Calculations at the PBE level in the unnamed code are used here to find at which uniaxial strain along z the volume per atom of ZnS (zinc blende) equals 20.13 Å³, within 0.01 Å³. Runs are possible only at the following settings: -0.18, 0, +0.65 and +0.85 %.

A first run at 0 % comes out at 20.16 Å³. Our value at this stage is too high, and stretching a crystal usually gives it more volume. The next setting is therefore -0.18 %, with a result of 20.13 Å³. That is close enough to 20.13 Å³, and the search stops after two runs.